Searching among crystals of space group I-4m2 for a target effective electron mass

Among 10 crystals of space group I-4m2, one is sought with an effective electron mass of 0.153 mₑ, within 0.030 mₑ. Since each effective electron mass must be calculated with PBEsol in Quantum ESPRESSO, the candidates are taken one by one. Values of the minimum direct gap from earlier calculations are available for all candidates and are listed below.

| candidate | minimum direct gap (eV) |
|---|---|
| Zn5TeS4 | 1.1 |
| SiGeO4 | 4.2 |
| AlB2PN2 | 1.1 |
| Zn2Cd3TeS4 | 0.5 |
| Hf2TiSiO8 | 3.8 |
| MgCd2Se3 | 1.1 |
| MgCd2Te3 | 1.1 |
| MgCd2S3 | 1.6 |
| Cd3Se2S | 0.6 |
| Zr2SiPbO8 | 2.2 |

Earlier results for crystals of space group I-4m2 show that those with a larger minimum direct gap mostly have a larger effective electron mass. This guides the choice of the next candidate. The search opens with Zr2SiPbO8. Its effective electron mass is 0.730 mₑ. Too high. We move to a smaller minimum direct gap and take Cd3Se2S, whose minimum direct gap is 0.6 eV. The result is 0.063 mₑ. The value is below the target, which points to a larger minimum direct gap. Accordingly, Zn5TeS4 (minimum direct gap 1.1 eV) is calculated and gives 0.146 mₑ. With this value the target of 0.153 mₑ is met within the tolerance, and this crystal is taken as the one sought.